## Finding the share of Al replaced by Ga that gives ScAl2 (cubic Laves) the wanted volume per atom

This entry tracks the search for the share of Al replaced by Ga that brings the volume per atom of ScAl2 (cubic Laves) to 17.67 Å³, within 0.04 Å³, using r2SCAN calculations in the unnamed code. Keep in mind that results exist only at 0, 25, 50, 75 and 100 %.

At 100 %, the first result is 17.22 Å³. At the end of the range, the first run gave a value that is too low. That leaves settings on one side only. Next is 50 %, which gives 17.47 Å³. A linear estimate from the last two runs points to about 10 %. We use 0 %, the closest setting available, and get 17.98 Å³. Going by a straight line through the last two runs, the target should be at about 30 %. Running at the nearest setting, 25 %, gives 17.69 Å³. This lands within the tolerance around the target of 17.67 Å³, so no further runs are needed.